# Matching a wanted minimum direct gap within crystals of space group R-3

Which of 8 crystals of space group R-3 has a minimum direct gap of 1.10 eV, within 0.10 eV? The minimum direct gap is calculated with revTPSS in VASP, one candidate at a time. Structures had been relaxed with PBE before these calculations. Already known for all candidates is the mean atomic mass:

```
candidate  mean atomic mass (u)
Li2IrReO6                 48.83
ZrCdB2O6                  32.12
ZrHgB2O6                  40.94
InFeO3                    43.73
La2HfPbO6                 75.95
La2TiPbO6                 62.89
AlGaF6                    26.34
GaFeO3                    34.71
```

In earlier results for crystals of space group R-3, the minimum direct gap is mostly smaller where the mean atomic mass is higher. Candidates are chosen accordingly.

Li2IrReO6 comes first and gives 0.49 eV. To bring the value up, InFeO3 with a lower mean atomic mass (43.73 u) is calculated next: 1.12 eV. With the result inside the tolerance of the target, this crystal is the one sought. The search took two runs.